To find out at which biaxial strain in the (001) plane the volume per atom of MnFeNi5Pd (P4/mmm) equals 11.11 Å³ within 0.01 Å³, a series of PBEsol runs was made in VASP 6.6.1. We only have calculations at -2.25, -1.5, -0.75 and 0 %, so those are the settings to choose from.

Starting at 0 %, we get 11.33 Å³.

The value so far is too high. Since stretching a crystal usually gives it more volume, the next setting to try is -1.5 %, which gives 11.19 Å³.

A linear estimate from the last two runs points to about -2.36 %. We use -2.25 %, the closest setting available, and get 11.11 Å³.

This is close enough to the target of 11.11 Å³, and the search ends after three runs.